Find the thickness of a film with (101) faces at which Li2PdH4 (I4/mmm) has an ionisation energy of 5.46 eV, within 0.01 eV. The runs use PBE in ABINIT 10.8.3. The search is restricted to 3.7, 7.4, 11 and 14.7 Å, since no other settings can be run.

Run 1, at 7.4 Å, gives 5.53 eV. This is too high, and one run cannot show which way to go, so a second run is made at 14.7 Å. It gives 5.43 eV.

The results at 7.4 Å and 14.7 Å bracket the target. The next run is at 11 Å, in between, and gives 5.47 eV. This matches 5.46 eV within the tolerance, which ends the search.